This report tracks a search for the share of Ge replaced by Si that brings the band gap of Ge5SnN8 (Pm) to 3.167 eV within 0.080 eV, using r2SCAN in GPAW. The available settings are limited to 0, 40, 60, 80 and 100 %.

The first run, at 0 %, gives 2.063 eV. Result of the first run: too low, at the end of the range of settings. The search therefore continues on the one remaining side, with 60 %, which gives 3.116 eV. This is within tolerance of the target, so the search ends.